# The elastic constant C12 of crystals that contain vanadium: a search for a target value

Among 12 crystals that contain vanadium, we look for an elastic constant C12 of 197.0 GPa. Anything within 5.0 GPa will do. The elastic constant C12 comes from SevenNet-0 calculations in SevenNet 0.13.0, done for one candidate after another. Before we start, here is the formation energy of each candidate, taken from earlier calculations.

\begin{tabular}{lr}
\hline
candidate & formation energy (eV/atom) \\
\hline
HfVN2 (P-6m2) & -1.3020 \\
HfV3N4 (P4/mmm) & -1.1584 \\
Ta3V7Ge6 (P-62m) & -0.3823 \\
VMnSb2 (P-3m1) & -0.0131 \\
TaNbVN3 (P-6) & -0.8578 \\
ZrVN2 (P-6m2) & -1.2165 \\
Ta3VC4 (Pm-3m) & -0.5354 \\
Nb2VCN2 (P-3m1) & -0.7971 \\
HfV3CN3 (P4mm) & -1.0421 \\
Ta4NbVN6 (P-6) & -0.9106 \\
YVRu2 (P4/mmm) & -0.2857 \\
V2AlCu (P3m1) & -0.0396 \\
\hline
\end{tabular}

Here a rule from crystals that contain vanadium helps. As the formation energy goes up, the elastic constant C12 mostly goes down in these crystals. We choose accordingly. First up: VMnSb2. We get an elastic constant C12 of 82.5 GPa. To bring the value up, the next candidate has a lower formation energy: TaNbVN3 (-0.8578 eV/atom). The result is 222.1 GPa. A linear estimate gives a formation energy of about -0.7059 eV/atom. We choose Nb2VCN2, whose formation energy of -0.7971 eV/atom is the closest remaining. The calculation gives 245.7 GPa. The value for Nb2VCN2 went the wrong way. A rule of thumb is only a tendency. Clearly the formation energy is not the whole story. We keep searching. Since the value exceeds the target, the next candidate should have a higher formation energy. This is Ta3VC4, at -0.5354 eV/atom, which yields 194.2 GPa. We have found the crystal we were looking for. The search is over.